This work finds, by PBEsol calculations with the unnamed plane-wave code, the isotropic strain for which the volume per atom of CuScO2 (P6_3/mmc) equals 13.7 Å³ to within 0.1 Å³. We considered exclusively the values 0, +0.75, +1.5, +2.25 and +3 %.

At 0 %, the initial calculation yields 12.5 Å³. At this stage the result is too low. It is known that a stretched lattice has more volume per atom. The search therefore moves to +0.75 %, which yields 12.8 Å³. A straight line through the last two runs reaches the target near +3.00 %. The nearest available setting, +3 %, gives 13.7 Å³. The result agrees with the target of 13.7 Å³ within the tolerance, and the search is complete.